## Using biaxial strain in the (0001) plane to steer GaP (wurtzite) toward a chosen in-plane stress

We look for the biaxial strain in the (0001) plane that brings the in-plane stress of GaP (wurtzite) to 1.60 GPa, within 0.30 GPa, calculating each setting with PBE+D3 in GPAW. We can only run the calculations at -1.5, -0.75, +0.75 and +1.5 %.

We start at -1.5 % and get -3.05 GPa. Because more stretching needs more tensile stress and the current value is too low, the next setting to try is -0.75 %. This yields -1.49 GPa. Following a straight line through the two latest results, the target should lie near +0.74 %. The run at +0.75 %, the nearest setting, gives 1.41 GPa. That is within the tolerance, and the search ends after three runs.